**Solution sheet: minimum direct gap of crystals of three elements**

The candidates are 13 crystals of three elements. The goal is a minimum direct gap of 2.4 eV, within 0.2 eV. We calculate the minimum direct gap of one candidate after another, with rev-vdW-DF2 in VASP. Relaxation of the structures was done earlier, with PBEsol.

The mean atomic mass of each candidate is already known:

```
candidate,mean atomic mass (u)
TiNiSi (half-Heusler),45
Sc2InN3 (P-3m1),41
MgPt3O6 (Cmmm),71
WPbO4 (I4_1/a),76
HfGe5N8 (Pm),47
CsGeBr3 (R3m),89
ZrSi2O6 (C2),27
YNbO4 (C2/c),41
TiSi2O6 (C2),22
Si2GeO6 (C2),25
Al4AsP3 (Cm),34
Ba2SrF6 (P-3m1),53
GaAlN2 (P3m1),31
```

We choose by mean atomic mass. For crystals of three elements, a higher mean atomic mass has mostly gone with a smaller minimum direct gap.

The first candidate is MgPt3O6. Its minimum direct gap comes out as 0.4 eV.

Below the target. The next candidate, HfGe5N8, has a lower mean atomic mass of 47 u. It gives 1.6 eV.

A straight line through the last two results puts the target at a mean atomic mass of about 31 u. Of those left, GaAlN2 comes nearest, with 31 u. It gives 2.9 eV.

A linear estimate from the last two results gives a mean atomic mass of about 37 u. The closest remaining candidate is Al4AsP3 (34 u). Its result is 1.7 eV.

Step back over the results. The rule and the values so far bound the mean atomic mass from 31 u to 34 u. No untried candidate fits inside these bounds. Best value reached: 2.9 eV, for GaAlN2. Runs made in total: four runs.